The question here is at which biaxial strain in the (001) plane the volume per atom of ZnGeN2 (Pna2_1) reaches 11.26 Å³, within 0.03 Å³. It is answered with CHGNet 0.3.0+D3(BJ) calculations in the chgnet package. For this question the available runs cover -2.4, -1.2, 0, +1.2 and +2.4 % only.

Starting at 0 %, the calculation gives 11.40 Å³.

Given that stretching a crystal usually gives it more volume, a result that is too high calls for a move toward −1.2 %. The run there gives 11.25 Å³.

The value is close enough to the target of 11.26 Å³, which ends the search after two runs.

Between the runs, the value should pass through exactly 11.26 Å³ at about −1.12 %.